At what pressure does Li2AlCuAs2 (R3m) have a lattice parameter c of 20.140 Å, to within 0.050 Å? I find out with calculations in UPET, using PET-OMat-S. For this question I am restricted to runs at 0, 2.5, 5 and 10 GPa.

A first calculation at 2.5 GPa yields 20.277 Å.

Because pressure usually shortens the lattice parameters, a value that is too high tells me which side to search. I choose 5 GPa and obtain 20.013 Å. No available setting meets the target. The neighbouring settings 2.5 GPa and 5 GPa give results on either side of 20.140 Å, and neither is close enough. I report 5 GPa as the closest, with 20.013 Å, and estimate by linear interpolation that the target would be reached at about 3.8 GPa.